## The pressure at which Co2Ni2Pd (R-3m) reaches a given lattice parameter c

At what pressure does the lattice parameter c of Co2Ni2Pd (R-3m) come to 30.426 Å, within 0.040 Å? This is answered by calculations with PBEsol, carried out in Quantum ESPRESSO 7.5. The data set contains runs for 0, 5, 10 and 20 GPa, and for no other settings.

The search starts at 0 GPa, where the result is 30.678 Å. So far the value is too high. It is known that pressure usually shortens the lattice parameters. This points to 5 GPa as the next setting, and the run there gives 30.448 Å. The result is within the tolerance, so the search stops here.